**Search over pressure for the mean nearest-neighbour distance of CoPtO2 (R-3m)**

Calculations with r2SCAN in the unnamed plane-wave code were used to find the pressure at which the mean nearest-neighbour distance of CoPtO2 (R-3m) came to 1.9176 Å, to within 0.0005 Å. Runs were available for 0, 1.5, 3 and 4.5 GPa, and only for these.

The search began at 0 GPa, which gave 1.9211 Å. It is known that pressure usually brings the atoms closer together. With the value too high, 1.5 GPa was chosen next and gave 1.9178 Å. Since this met the target within the tolerance, the search was complete after two runs.